# Setting the pressure to obtain a target minimum direct gap for FeC5O5 (C2/c)

The task is to find the pressure at which FeC5O5 (C2/c) has a minimum direct gap of 3.54 eV, to within 0.01 eV, using calculations with PBEsol in GPAW 26.7.0. The structures entering these calculations come from an earlier relaxation with r2SCAN+D3(BJ). The set of possible settings is fixed: runs can be made at 0, 1.5, 3 and 4.5 GPa, but not at any other value.

As a starting point we take 0 GPa, and the result is 3.63 eV.
Since the first run already sat at an end of the range and came out too high, the search can only move the other way. 1.5 GPa gives 3.54 eV.
The result is within the accepted tolerance, so we can stop.